The question is which of 10 crystals of three elements has a minimum direct gap of 3.0 eV, within 0.1 eV. The minimum direct gap is calculated with LDA in SIESTA 5.4.2, one candidate at a time. The crystal structures had been relaxed with PBEsol before these calculations.

The mean atomic mass is already known for every candidate, as listed below.

| candidate | mean atomic mass (u) |
|---|---|
| BaNiO3 (P6_3mc) | 48.80 |
| NaSbO3 (Pnma) | 38.55 |
| HfSiO4 (I-4m2) | 45.10 |
| InBiO3 (R32) | 74.36 |
| K3Ca2Cl7 (I4/mmm) | 37.13 |
| Sc3In5N8 (P222) | 51.31 |
| Ga3AlN4 (P3m1) | 36.52 |
| Al3InN4 (I4/mmm) | 31.47 |
| TiCO4 (P6_3mc) | 20.65 |
| YCuTe2 (P3m1) | 101.91 |

To pick the next candidate, it helps that earlier results for crystals of three elements show the minimum direct gap mostly falling as the mean atomic mass rises: a higher mean atomic mass tends to mean a smaller minimum direct gap. For NaSbO3, the first candidate, the calculation gives 1.3 eV. Too low. Moving to a lower mean atomic mass, the next candidate is TiCO4 at 20.65 u, giving 3.5 eV. From a linear estimate, the target should be near a mean atomic mass of 24.72 u. Among the remaining crystals, Al3InN4 (31.47 u) is closest and gives 3.0 eV. This crystal matches 3.0 eV within tolerance, which ends the search.